Finding the strain along [0001] under uniaxial stress at which Mg2ZnO3 (P-3m1) reaches a given minimum direct gap

To find the strain along [0001] under uniaxial stress that gives Mg2ZnO3 (P-3m1) a minimum direct gap of 5.189 eV within 0.006 eV, I ran G0W0@PBE calculations in ABINIT. These values rest on structures relaxed with PBEsol. The setup allows runs at -1.5, -1, -0.5 and 0 % and at no other settings.

Starting at -1.5 % gives 5.267 eV. With the first run at the limit of the range giving a value that was too high, every remaining setting lies on one side of it. Next in line was -0.5 %, which gave 5.186 eV. That is close enough to 5.189 eV, so no further runs are needed. By interpolation, the exact target of 5.189 eV lies at about -0.537 %.